We want to find the thickness of a film with (100) faces at which NiSi (Pnma) has a density of states at the Fermi level of 0.544 states/eV per atom, allowing 0.020 states/eV per atom either way. Each run is a calculation with r2SCAN in the unnamed code. The structures used here were relaxed beforehand with PBEsol, another method. Runs are available at 5.1, 7.6, 10.2 and 12.7 Å and at no other settings.

The first run, at 5.1 Å, gives 0.770 states/eV per atom.

The value from the first run, made at the end of the range, is too high. The remaining settings all lie on one side, so 10.2 Å comes next. It yields 0.459 states/eV per atom.

Now the target is bracketed by 5.1 Å and 10.2 Å. A run at 7.6 Å, between the two, gives 0.533 states/eV per atom.

We are now close enough to the target of 0.544 states/eV per atom, and the search is complete after three runs.